The task is to find which of 11 crystals that contain selenium has a band gap of 1.0 eV, within 0.1 eV. The band gap is calculated for one candidate at a time with G0W0@PBE in VASP 6.6.1. The crystal structures had been relaxed with PBE before these calculations.

Candidates and their known mean atomic masses:

```
candidate           mean atomic mass (u)
NaLiSe2 (P6_3/mmc)                    47
GeSnSe2 (Cm)                          87
ZrSe2 (P4_2/nmc)                      83
Ca2Zn2SeS3 (P3m1)                     48
HfSe2 (P4_2/nmc)                     112
Sc2SeO2 (I4/mmm)                      40
ZnCd2SeS2 (P3m1)                      72
Ga2SeS2 (Imm2)                        57
PbSe (zinc blende)                   143
Bi2Sb2Te3Se3 (Pm)                    128
ZnSe (wurtzite)                       72
```

The selection uses a trend from earlier results for crystals that contain selenium: where the mean atomic mass is higher, the band gap is mostly smaller.

ZnSe is calculated first and gives 2.1 eV. The result exceeds the target. The next candidate has a higher mean atomic mass: HfSe2 (112 u), which gives 0.5 eV. Too low. Moving to a lower mean atomic mass, the next run is GeSnSe2 (mean atomic mass 87 u), with a result of 0.2 eV. The result for GeSnSe2 does not follow the trend in mean atomic mass. The search is continued with this in mind. Since the value is below the target, ZrSe2 is chosen next for its lower mean atomic mass of 83 u. It yields 1.0 eV. The crystal therefore matches the target, and no further candidates are needed.